Finding the pressure that gives BaAl2SnO6 (R32) a chosen volume per atom

The question here is at which pressure the volume per atom of BaAl2SnO6 (R32) reaches 10.596 Å³, within 0.020 Å³. We answer it with rigid-ion Morse calculations in LAMMPS. Keep in mind that runs are possible only at 0, 2.5, 5 and 7.5 GPa, and at no other setting.

We begin at 2.5 GPa, which gives 10.895 Å³. Here the physics tells us where to go: pressure lowers the volume per atom. Our value is too high, so we step to 5 GPa and get 10.746 Å³. The linear estimate from the last two runs is about 7.5 GPa. We take 7.5 GPa, the nearest setting we have, which gives 10.608 Å³. That is within the tolerance of the target, so the search ends here.

Laid out in order, the runs look like this.

\begin{tabular}{lr}
\hline
pressure (GPa) & volume per atom (Å³) \\
\hline
2.5 & 10.895 \\
5 & 10.746 \\
7.5 & 10.608 \\
\hline
\end{tabular}